# A target Debye temperature among crystals of space group Pm

We seek, among 13 crystals of space group Pm, a crystal whose Debye temperature equals 531 K to within 10 K. Each candidate is computed in turn with MACE-MPA-0 in MACE.

From earlier calculations, the mean nearest-neighbour distance of every candidate is already known and is given in the following table.

```
candidate    mean nearest-neighbour distance (Å)
Zr2HfMoC2N2                                 2.24
ZrTi3Si2Ge2                                 2.56
NiPdIr2Si4                                  2.39
ZrSi2SnO8                                   1.88
TiTaTe2Se2                                  2.64
Ti3PdSi2Ge2                                 2.55
TiTa2NbV2C4                                 2.12
HfPt7Si8                                    2.45
Nb3Ir4WSi4                                  2.48
YScAl2N4                                    1.96
LuYAl2O6                                    1.94
YAl2GaN4                                    1.94
Ni3PdSiGe3                                  2.37
```

For crystals of space group Pm, earlier results show that a larger mean nearest-neighbour distance mostly goes with a lower Debye temperature. This trend guides the choice of the next candidate.

First in line is TiTaTe2Se2, with a Debye temperature of 161 K. A smaller mean nearest-neighbour distance is needed, and LuYAl2O6 (1.94 Å) is calculated next, returning 533 K. The result matches the target of 531 K, so this crystal is the one sought.